## Search over share of In replaced by Al for a set effective hole mass of GaIn3TeSe3 (Cm)

The question is which share of In replaced by Al brings the effective hole mass of GaIn3TeSe3 (Cm) to 0.21 mₑ, within 0.01 mₑ. Calculations with PBE+D3(BJ) in the unnamed plane-wave code answer it. The available settings are 0, 33.3, 66.7 and 100 %. No others can be run.

At 100 %, the first result is 0.36 mₑ. The first setting lay at the edge of the range. The resulting value was too high. The search could only continue in one direction. It continued with 66.7 %. The value there is 0.29 mₑ.

A straight line through the last two runs reaches the target near 29 %. The nearest available setting is 33.3 %. It gives 0.21 mₑ. This matches the target within the tolerance. The search ends here.

Below is the full list of runs, from first to last.

<table>
<tr><th>share replaced (%)</th><th>hole mass (mₑ)</th></tr>
<tr><td>100</td><td>0.36</td></tr>
<tr><td>66.7</td><td>0.29</td></tr>
<tr><td>33.3</td><td>0.21</td></tr>
</table>